Which of 13 crystals of space group P-6m2 that contain selenium has a maximum zone-centre phonon frequency without LO shift of 444 cm⁻¹, within 7 cm⁻¹? The maximum zone-centre phonon frequency without LO shift is calculated for one candidate at a time with rev-vdW-DF2 in VASP 6.6.1.

The table below lists the mean atomic mass of each candidate, which is already known.

| candidate | mean atomic mass (u) |
|---|---|
| ZrMoSe4 | 83.8 |
| CrMoSe4 | 77.3 |
| WSnSe4 | 103.1 |
| WMoSe2S2 | 83.6 |
| WSeO | 92.9 |
| WMoSe4 | 99.3 |
| CrWSe4 | 92.0 |
| WMo3Te6Se2 | 116.3 |
| Al2TeSe | 65.1 |
| WTeSe | 130.1 |
| MoTeSe | 100.8 |
| ZnSnSeS | 73.8 |
| InSe | 96.9 |

To decide which candidate to try, we use what is known about crystals of space group P-6m2 that contain selenium. Earlier results show that those with a higher mean atomic mass mostly have a lower maximum zone-centre phonon frequency without LO shift.

The first calculation is for WMo3Te6Se2 and gives 310 cm⁻¹. This is too low, so the next candidate should have a lower mean atomic mass. We take InSe, whose mean atomic mass is 96.9 u. It gives 218 cm⁻¹. The result for InSe moved away from the target, against the rule of thumb. So the mean atomic mass does not decide everything. The search continues. To raise the result, we choose a lower mean atomic mass. The candidate Al2TeSe (65.1 u) gives 440 cm⁻¹. No further crystals need to be checked, because this result is within the tolerance. This crystal is the one that was looked for.